## Finding among films with (0001) faces a crystal with a target work function

Using PBE in VASP, we calculated the work function of one candidate at a time, looking among 8 films with (0001) faces for a value of 3.687 eV within 0.050 eV.

The table below lists the mean nearest-neighbour distance of each candidate, taken from earlier calculations.

```
candidate        crystal structure                    film  mean nearest-neighbour distance (Å)
Hf(0001)                       hcp                   7.6 Å                                 3.05
Al3Cu2(0001)                 P-3m1                   5.1 Å                                 2.51
Tl(0001)                       hcp                   5.6 Å                                 3.57
HfPd3(0001)               P6_3/mmc                  11.6 Å                                 2.74
FeCo2(0001)              CdI2 type                  18.5 Å                                 2.49
Mg3Mn3Ir2(0001)                  –  8 Å, Mg at the surface                                 2.46
Sc(0001)                       hcp                  20.6 Å                                 3.18
Co(0001)                       hcp                  14.1 Å                                 2.44
```

Among films with (0001) faces, earlier results showed that the work function was mostly smaller where the mean nearest-neighbour distance was larger. The search followed this trend.

We began with Hf(0001) and obtained 4.251 eV. The last value exceeded the target, so Tl(0001), with its larger mean nearest-neighbour distance of 3.57 Å, was calculated next, giving 3.708 eV. This crystal met the target within the tolerance, and the search ended after two runs.